The task is to find, among 12 crystals of four elements, one whose formation energy is -0.42 eV/atom within 0.09 eV/atom. Candidates are calculated one by one with PBE, using VASP. The following table gives the mean atomic mass, known already, for all candidates.

| candidate | structure | mean atomic mass (u) |
|---|---|---|
| ZnSnBi2O6 | Cm | 69.80 |
| HfVW2Si4 | Pmm2 | 88.68 |
| Mg2CrIr5B2 | P4/mbm | 108.33 |
| TaNb3P3C | R3m | 70.58 |
| LaCo6Ni6B6 | R-3m | 47.87 |
| Na2CuAgO4 | Amm2 | 35.17 |
| TiVW2O10 | Pmm2 | 44.75 |
| ZnTlCuSb2 | Pmmm | 115.37 |
| Ir2WMoO8 | Pmmm | 66.02 |
| SrIn3Ni2Ag6 | P6/mmm | 99.72 |
| KScTi2O6 | P4/mmm | 27.58 |
| Ti2Fe12Ni9Si6 | Fm-3m | 50.44 |

In the search that follows, one guide is the trend seen earlier for crystals of four elements: where the mean atomic mass is higher, the formation energy is mostly higher as well. For TiVW2O10, the first candidate, the calculation gives -2.27 eV/atom. Since the value falls short of the target, the search moves to Mg2CrIr5B2, whose mean atomic mass of 108.33 u is higher. Its result is -0.41 eV/atom. That matches the target of -0.42 eV/atom within the tolerance, so this is the crystal that was looked for.